I looked for the strain along [010] under uniaxial stress at which Fe2CoNi4Pd (Pmmm) has a mean nearest-neighbour distance of 2.506 Å, allowing 0.001 Å either way, and used EAM in LAMMPS for every run. Runs can be done at -2.25, -1.5, -0.75 and 0 % and at no other setting.

The first run, at -0.75 %, gave 2.503 Å.

The current value is too low. Stretching a crystal usually moves its atoms apart, so I chose 0 % as the next setting. It gave 2.506 Å.

Since this lies within the tolerance, no further runs were needed. The search took two runs in total.